We ask at which biaxial strain in the (001) plane the volume per atom of Mg3ZnO4 (Pm-3m) reaches 9.379 Å³, within 0.020 Å³. PBEsol calculations in VASP 6.6.1 answer this. Calculations are available only at -3, -2, -1 and 0 %.

At 0 %, the result is 9.448 Å³. So far the value is too high. The next setting is −2 %, chosen because stretching a crystal usually gives it more volume. It gives 9.217 Å³. A straight line through the last two runs reaches the target at about −0.6 %. The nearest available setting is −1 %. It gives 9.331 Å³. Between the neighbouring settings −1 % and 0 %, the result passes through the target of 9.379 Å³. Neither setting is within the tolerance. The nearest result is 9.331 Å³ at −1 %. By linear interpolation, the target would be reached at about −0.6 %.